For Ba2TeS (R-3m), the biaxial strain in the (0001) plane is sought at which the band gap equals 1.43 eV to within 0.01 eV. The runs use WC in FLEUR MaX-R8.1. Relaxation of the crystal structures had been done with r2SCAN before the present calculations. Calculations can be done at -1.5, -0.75, 0, +0.75 and +1.5 % and at no other setting.

The first run, at 0 %, gives 1.53 eV. With the value too high and the direction unknown after one run, the next run is at +0.75 %. It yields 1.58 eV. A straight line through the last two runs reaches the target at about −1.50 %. The nearest setting available is −1.5 %, which gives 1.43 eV. This is within the tolerance, and the search ends.

The following table gives each of these runs in order of execution.

| strain (%) | band gap (eV) |
|---|---|
| 0 | 1.53 |
| 0.75 | 1.58 |
| −1.5 | 1.43 |